Sought is the one among 10 crystals that contain germanium whose volume per atom equals 9.6 Å³ within 0.2 Å³. Each candidate is calculated in turn with PBE+D3(BJ) using GPAW.

The mean atomic mass, already known, is listed for each candidate below.

| candidate | mean atomic mass (u) |
|---|---|
| Ge2Sn2TeSe3S4 (P3m1) | 73.0 |
| GeSn3Se8 (C2/m) | 88.4 |
| SiGe2P3 (Cm) | 44.4 |
| Al2GePbI2 (P3m1) | 97.9 |
| SiGe5P6 (Cm) | 48.1 |
| GeSeS (P2/m) | 61.2 |
| ZrGe2SnSe8 (Pmm2) | 82.2 |
| GeSeS (P3m1) | 61.2 |
| GeSn3Se8 (P2/m) | 88.4 |
| GeO2 (rutile) | 34.9 |

In earlier results for crystals that contain germanium, those with a higher mean atomic mass were mostly the ones with a larger volume per atom. This is used to pick the next candidate.

1. First comes SiGe5P6, whose volume per atom comes out as 19.6 Å³.
2. This is too high, so a crystal with a lower mean atomic mass comes next: GeO2, whose mean atomic mass is 34.9 u. It gives 9.6 Å³.

Since the result falls within the tolerance of the target, this crystal is the answer and the search ends.